Objective: identify which of 11 crystals that contain nitrogen has a band gap of 3.22 eV, within 0.10 eV. The band gap is calculated with LDA in CP2K 2026.2, one candidate at a time.

Candidate mean nearest-neighbour distances from earlier calculations are tabulated below.

| candidate | mean nearest-neighbour distance (Å) |
|---|---|
| Al3Ga2BN6 (P3m1) | 1.8035 |
| Al2Ga2AsN3 (Pm) | 1.9629 |
| SiSn2N4 (P2_1/m) | 1.8402 |
| YAlIn2N4 (Ama2) | 1.9947 |
| Y2Al5N7 (R-3m) | 2.1019 |
| YScGa2N4 (R-3m) | 2.1899 |
| Ga2PN (Pmn2_1) | 2.0457 |
| YSc4AlN6 (Cm) | 2.1770 |
| AlIn2SbN2 (I-4m2) | 2.1917 |
| ScInN2 (P4/mmm) | 2.2617 |
| Mg2SiGeN4 (Pc) | 1.8443 |

Guide for crystals that contain nitrogen: a larger mean nearest-neighbour distance mostly means a smaller band gap, according to earlier results. The first candidate is AlIn2SbN2, with a band gap of 0.00 eV. The result is below the target, so the next candidate has a smaller mean nearest-neighbour distance: Al3Ga2BN6, at 1.8035 Å. It gives 3.25 eV. The target of 3.22 eV is met by this crystal, and the search stops here.